## Thickness of a film with (110) faces as a route to a target minimum direct gap in InN (zinc blende)

Calculations with HSE06 in VASP 6.6.1 are used to find the thickness of a film with (110) faces at which InN (zinc blende) has a minimum direct gap of 1.13 eV. A deviation of up to 0.02 eV is accepted. Relaxation of the structures was done earlier, using PBEsol. Only 5.3, 7.1, 8.8 and 10.6 Å are possible as settings for the runs.

The first run, at 5.3 Å, gives 1.47 eV. The first run used a setting at one end of the range, and its result was too high. Only settings on one side of it remain. The next run uses 8.8 Å and gives 1.23 eV. That step went the right way, though not far enough. A run at 10.6 Å, further in the same direction, gives 1.14 eV. That lies within the tolerance around the target of 1.13 eV. The search stops here.